Adjusting pressure to reach a target density in NiAs (NiAs type)

At which pressure does NiAs (NiAs type) have a density of 8.161 g/cm³, to within 0.040 g/cm³? Calculations with PET-MAD-S 1.6 in UPET 0.3.1 are used to answer this. Runs are possible only at the following settings: 0, 5, 10 and 15 GPa.

The search begins at 0 GPa, which gives 7.907 g/cm³.
Our value at this stage is too low, and pressure raises the density. The next setting is therefore 10 GPa, with a result of 8.425 g/cm³.
Using a straight line through the two latest results gives about 4.9 GPa, and the run at 5 GPa, the nearest setting, gives 8.181 g/cm³.
The search is complete after three runs, since the value meets the tolerance.